# Target lattice parameter b for TiNiGe (Pnma): search over pressure

The aim is to find the pressure at which TiNiGe (Pnma) has a lattice parameter b of 3.7262 Å, to within 0.0040 Å. Calculations use PBE in CP2K 2026.2. The available runs cover 0, 3, 6 and 9 GPa and no other settings.

The first run, at 0 GPa, gives 3.7625 Å. The current result is too high, and pressure usually shortens the lattice parameters. The search accordingly continues with 6 GPa and obtains 3.7184 Å. Since the target falls between the values at 0 GPa and 6 GPa, the next run is at 3 GPa. The result is 3.7395 Å. The search ends without a match. Settings 3 GPa and 6 GPa are neighbours, and their results enclose 3.7262 Å, yet both fall outside the tolerance. Closest is 6 GPa at 3.7184 Å. Linear interpolation puts the target near 4.9 GPa.

Every run described above appears in the following table, in order of execution.

| pressure (GPa) | b (Å) |
|---|---|
| 0 | 3.7625 |
| 6 | 3.7184 |
| 3 | 3.7395 |